I looked for the pressure at which the lattice parameter c of CuH4C5SN3 (P2_1) hits 7.848 Å (tolerance 0.020 Å), using r2SCAN+rVV10 in VASP 6.6.1. Runs are only available at 0, 2, 4 and 6 GPa.

At 6 GPa the result is 7.744 Å. Pressure usually shortens the lattice parameters. With the current value too low, that points to 2 GPa, and the run there gives 7.962 Å.

Drawing a straight line through the last two results gives about 4.1 GPa. At 4 GPa, the closest setting, the result is 7.838 Å. That meets the target of 7.848 Å within the tolerance, so no further runs are needed.